We have 11 crystals of three elements and want the one whose volume per atom is 14.02 Å³, give or take 0.60 Å³. Each candidate is calculated separately with r2SCAN in the unnamed code. The table below gives the known mean atomic mass of each candidate.

```
candidate,structure,mean atomic mass (u)
FeCu3S4,P-43m,46.8
AlMoO4,Cmmm,31.2
ZrNiP2,P4/nmm,53.0
LuPO4,I4_1/amd,45.0
ScInO3,R-3,41.6
Ga3InSb4,R3m,101.4
TaNb3O8,Cmmm,49.0
CuPt4Ir,I422,172.7
CaPt6B2,P6/mmm,136.9
InTl3S4,I422,107.0
ZrWO5,Amm2,50.7
```

What helps in picking candidates is that, for crystals of three elements, earlier results mostly pair a higher mean atomic mass with a larger volume per atom.

1. First up is InTl3S4, with a volume per atom of 26.46 Å³.
2. The result is above the target, so I moved to a crystal with a lower mean atomic mass, namely AlMoO4 (31.2 u). That gives 9.85 Å³.
3. A linear estimate from the last two results suggests a mean atomic mass of about 50.2 u. Among those left, ZrWO5 is closest with 50.7 u. Its result is 14.27 Å³.

So this crystal is the one, found after three runs.